The task is to find the biaxial strain in the (001) plane that gives ZrCo2 (cubic Laves) a mean nearest-neighbour distance of 2.5489 Å, to within 0.0004 Å. The runs use r2SCAN in VASP 6.6.1. Calculations are available only at the following settings: 0, +0.5, +1 and +1.5 %.

We start at 0 % and obtain 2.5571 Å.

Starting at an extreme setting gave a value above the target. The remaining candidates therefore all lie on one side, and +1 % is tried next. The result is 2.5516 Å.

The last two runs, joined by a straight line, point to about +1.49 %. The run at +1.5 %, the nearest setting, gives 2.5489 Å.

That falls within the tolerance, which ends the search. It took three runs in total.